This search covers 9 crystals of space group P3_221. The target is a band gap of 1.33 eV, within 0.10 eV, and each candidate gets its own LDA run in VASP 6.6.1. Earlier calculations give the volume per atom of each candidate. They are listed below.

| candidate | volume per atom (Å³) |
|---|---|
| Te | 31.5 |
| CdSe | 23.5 |
| Se | 23.0 |
| SiO2 | 12.3 |
| S | 21.2 |
| TiO2 | 19.3 |
| GeTe2 | 30.1 |
| SnO2 | 14.7 |
| GeSe2 | 25.0 |

For crystals of space group P3_221, those with a larger volume per atom mostly have a smaller band gap. We use this to choose the next candidate.

1. For CdSe, the first candidate, the band gap is 0.32 eV.
2. Since the result is too low, the next candidate has a smaller volume per atom: TiO2, at 19.3 Å³, giving 3.42 eV.
3. From the last two results, a straight line gives about 22.1 Å³ for the volume per atom. We take Se (23.0 Å³) and get 0.20 eV.
4. Fitting a straight line to the last two results points to about 21.7 Å³ in volume per atom. Among those left, S is nearest with 21.2 Å³. Its result is 1.39 eV.

That matches 1.33 eV. The search ends after four runs.